# Search for the biaxial strain in the (0001) plane at which Co3Pd (R-3m) reaches a set density

Aim: the biaxial strain in the (0001) plane that brings the density of Co3Pd (R-3m) to 9.884 g/cm³, within 0.020 g/cm³. Method: PET-OMat-S in UPET. I can run the calculations only at the following settings: -2.25, -1.5, -0.75 and 0 %.

My first calculation is at 0 %, with a result of 9.659 g/cm³. The result so far is too low. Since stretching a crystal usually lowers its density, I move to -1.5 %, which gives 9.875 g/cm³. With this the target is met, and I close the search after two runs.